**TiC (rock salt) and its maximum zone-centre phonon frequency without LO shift: a scan of biaxial strain in the (111) plane**

This entry records a search for the biaxial strain in the (111) plane that brings the maximum zone-centre phonon frequency without LO shift of TiC (rock salt) to 491.37 cm⁻¹, with a tolerance of 2.00 cm⁻¹. Each run uses PBE in CP2K 2026.2. Calculations are available only at 0, +1, +2 and +3 %.

At 0 %, the first calculation gives 512.13 cm⁻¹. A value above the target from the first run, taken at an end of the range, leaves only one direction open. Next in that direction is +2 %, with a result of 492.63 cm⁻¹. This lies within the tolerance, so the search ends here.